For HfPtSe4 (P2/m), the biaxial strain in the (100) plane is sought that yields an in-plane stress of -0.959 GPa, with a tolerance of 0.200 GPa. Answers are obtained from PBE+D3(BJ) calculations carried out with VASP 6.6.1. Calculations could be carried out only at -1.6, -0.8, +0.8 and +1.6 %.

An initial calculation at +0.8 % yields 0.916 GPa. The current value is too high. As more stretching needs more tensile stress, the appropriate next setting is -1.6 %, for which the calculation returned -1.833 GPa. From a linear estimate through the last two points, the target is expected near -0.84 %. We therefore run at -0.8 %, the closest available setting, and obtain -0.909 GPa. With this result inside the tolerance, the search is complete after three runs in total.

The table below lists each of the runs discussed, in the order of execution.

| strain (%) | in-plane stress (GPa) |
|---|---|
| 0.8 | 0.916 |
| -1.6 | -1.833 |
| -0.8 | -0.909 |